## Search among crystals that contain rhenium for a target volume per atom

Which of 12 crystals that contain rhenium has a volume per atom of 13.58 Å³, within 0.30 Å³? The volume per atom is calculated with PET-OMat-S in UPET, one candidate at a time.

For each candidate, the mean atomic mass is known in advance. The table lists it.

| candidate | structure | mean atomic mass (u) |
|---|---|---|
| Sr2CrReO6 | Fm-3m | 51 |
| Ga2CuPt4Re | R-3m | 146 |
| NbReSi4 | C2/m | 65 |
| ReGe | P2_13 | 129 |
| Re3MoO12 | Cmmm | 53 |
| Ru2ReSi | Heusler | 104 |
| Al2Re | P6_3/mmc | 80 |
| ReB2 | Pmmn | 69 |
| TiReSnTe6 | Cm | 124 |
| YRe2GeC | Cmcm | 109 |
| V2RuRe | Heusler | 97 |
| MnAl2RePb2 | P-4m2 | 118 |

Earlier results for crystals that contain rhenium show that those with a higher mean atomic mass mostly have a larger volume per atom. This guides the choice of candidates.

1. The calculation for Al2Re comes first and yields 16.56 Å³.
2. The result exceeds the target. Next comes NbReSi4, whose mean atomic mass is lower at 65 u. Result: 13.91 Å³.
3. The value is too high. The candidate Re3MoO12 has a lower mean atomic mass, 53 u, and its result is 13.68 Å³.

The crystal meets the criterion, so no further candidate is needed. Total: three runs.